### Finding the strain along [100] under uniaxial stress that gives AlAuSe2 (Pmn2_1) a chosen mean nearest-neighbour distance

Calculations with PET-OMat-S+D3(BJ) in UPET 0.3.1 are used to find the strain along [100] under uniaxial stress at which the mean nearest-neighbour distance of AlAuSe2 (Pmn2_1) comes to 2.4611 Å, within 0.0010 Å. Calculations can be run only at the settings -2.4, -1.2, 0, +1.2 and +2.4 %, so the answer has to be taken from among these values.

At 0 %, the first run yields 2.4486 Å. Here the value is too low, and stretching a crystal usually moves its atoms apart. This points to +2.4 % as the next setting, which yields 2.4614 Å. This meets the target of 2.4611 Å within the tolerance, and no further runs are needed. By interpolation between the runs, the setting for exactly 2.4611 Å is about +2.34 %.